Candidates: 15 crystals that contain lithium. The elastic constant C11 of each is calculated in turn with SevenNet-0 in SevenNet until one reaches 201.88 GPa within 7.00 GPa. Known mean nearest-neighbour distances of the candidates, from earlier calculations, are as follows.

| candidate | structure | mean nearest-neighbour distance (Å) |
|---|---|---|
| Sr2LiRuO6 | I4/m | 2.06 |
| Li2F | CdI2 type | 2.07 |
| Li2Fe2AsP | P4mm | 2.39 |
| Na2LiAlF6 | Fm-3m | 2.02 |
| Na5LiF6 | P-3m1 | 2.29 |
| LiHf5 | P-62m | 2.98 |
| LiCl | zinc blende | 2.39 |
| LiZn5O3F5 | R3m | 2.01 |
| Ba2LiAlO4 | P4/mmm | 2.10 |
| Li5Al4 | P-3m1 | 2.74 |
| Li2SnF6 | P-31m | 2.02 |
| LiNiO2 | P4/mmm | 1.95 |
| Li2HfWO6 | R3 | 1.98 |
| LiTaNbAgO6 | R3 | 2.00 |
| Li3Cu | Cu3Au type | 2.78 |

Among crystals that contain lithium, mean nearest-neighbour distance and elastic constant C11 mostly move in opposite directions in earlier results: a larger mean nearest-neighbour distance goes with a lower elastic constant C11. The search uses this.

The first candidate is Li5Al4, with an elastic constant C11 of 79.90 GPa. To raise the value, a crystal with a smaller mean nearest-neighbour distance is taken: LiTaNbAgO6, at 2.00 Å. Its result is 162.92 GPa. Since the value falls short of the target, LiNiO2 is chosen next for its smaller mean nearest-neighbour distance of 1.95 Å. Result: 204.30 GPa. This crystal satisfies the requirement, so no further candidates are checked. Total: three runs.